### Finding a target mean nearest-neighbour distance among crystals that contain titanium

Here we search 13 crystals that contain titanium for a mean nearest-neighbour distance of 2.0046 Å, allowing 0.0200 Å. The calculations use SevenNet-l3i5 in SevenNet and treat one candidate at a time.

The following table shows the mean atomic mass for all candidates, taken as known.

| candidate | mean atomic mass (u) |
|---|---|
| Ti4Cu3O12 (Im-3) | 30 |
| TiCO4 (Pmn2_1) | 21 |
| TiMnZn2O6 (P4/mmm) | 33 |
| Ba3Ti2SnO9 (Amm2) | 51 |
| CdTiO3 (cubic perovskite) | 42 |
| Sr2TiRuO6 (I4/m) | 42 |
| PbTiO3 (cubic perovskite) | 61 |
| PbTiO3 (R3m) | 61 |
| Hf3TiO8 (Cmmm) | 59 |
| TiNbMo2 (P2/m) | 83 |
| Ba2SrHfTi2O9 (P3m1) | 52 |
| TiCr2Si6 (C222) | 36 |
| TiNbN2 (P-6) | 42 |

To choose among the candidates, we use a trend seen in earlier results for crystals that contain titanium: those with a higher mean atomic mass mostly show a larger mean nearest-neighbour distance. We begin with Ba2SrHfTi2O9, which gives 2.1482 Å. We are above the target, and a crystal with a lower mean atomic mass comes next: CdTiO3, at 42 u. Its result is 2.1042 Å. Since the value is too high, the next candidate should have a lower mean atomic mass. We take TiCr2Si6, with 36 u, which gives 2.4772 Å. For TiCr2Si6, the value went the wrong way, contrary to the rule of thumb. The mean atomic mass evidently does not decide everything, and the search goes on. We are above the target, and a crystal with a lower mean atomic mass comes next: TiCO4, at 21 u. Its result is 1.5180 Å. A linear estimate gives a mean atomic mass of about 29 u. Among the remaining candidates, Ti4Cu3O12 comes closest at 30 u. It gives 1.9101 Å. From a linear estimate based on the last two runs, the target should lie at a mean atomic mass near 32 u. The closest candidate left is TiMnZn2O6, with 33 u. Its result is 2.0080 Å. Since this falls within the tolerance, this crystal is the answer, found after six runs.